# Matching a target minimum direct gap among crystals that contain silicon

The question was which of 14 crystals that contain silicon had a minimum direct gap of 6.6 eV, within 0.2 eV. The minimum direct gap was calculated for one candidate at a time with optB88-vdW in SIESTA. Before these calculations, all structures had been relaxed with PBEsol. Below, the already known mean atomic mass is listed for every candidate.

```
candidate      structure  mean atomic mass (u)
CaLi2SiO4         P3_121                 18.25
HfTi2SiO8           P2/m                 35.86
MgZnSi2O6             Cm                 24.18
Zr2HfSiO8          I-42m                 43.08
SrSi2               Pnma                 47.93
Mg2SiSnN4            I-4                 31.43
Sr4AlGa3Si4H4       P3m1                 43.94
ZrHf2Si3N8            P1                 46.04
Sc2TiSiO7             Cm                 25.26
SiGeO4              Cmmm                 27.45
BaSi2               Pnma                 64.50
ZrHf2SiO8          P-4m2                 50.36
SiO2                Ima2                 20.03
ZnSiN2               R3m                 30.37
```

In earlier results for crystals that contain silicon, those with a higher mean atomic mass tended to have a smaller minimum direct gap. Candidates were chosen with this in mind. The calculation for ZrHf2SiO8, the starting candidate, gave 1.9 eV. Too low. The search moved to a lower mean atomic mass and chose SiO2, at 20.03 u, which gave 6.5 eV. The search ended here, since this was the crystal that had been sought.